Using GPAW with PBEsol+D3, candidates among 10 crystals that contain gallium are calculated one by one until one has an effective electron mass of 0.235 mₑ, within 0.007 mₑ. The crystal structures were relaxed beforehand with PBEsol.

Known band gap values for the candidates, from earlier calculations:

| candidate | structure | band gap (eV) |
|---|---|---|
| NaGaSe2 | I-42d | 1.8 |
| Al3GaBi2SbP | Cm | 0.3 |
| AlGaHgSe4 | I-4 | 1.4 |
| KGaSe2 | I-42d | 1.8 |
| Al2GaN3 | P3m1 | 3.0 |
| Al7GaN8 | Cm | 3.8 |
| Al2GaInN4 | P3m1 | 1.2 |
| MgGa4CdO8 | F-43m | 2.3 |
| AlGa5As3P3 | Cm | 1.1 |
| LiGaSe2 | I-42d | 2.1 |

Earlier results for crystals that contain gallium show that those with a larger band gap mostly have a larger effective electron mass. This guides the choice. First candidate: NaGaSe2, with an effective electron mass of 0.202 mₑ. To bring the value up, LiGaSe2 is chosen (band gap 2.1 eV, larger). Result: 0.233 mₑ. It meets the target of 0.235 mₑ. This is the crystal sought.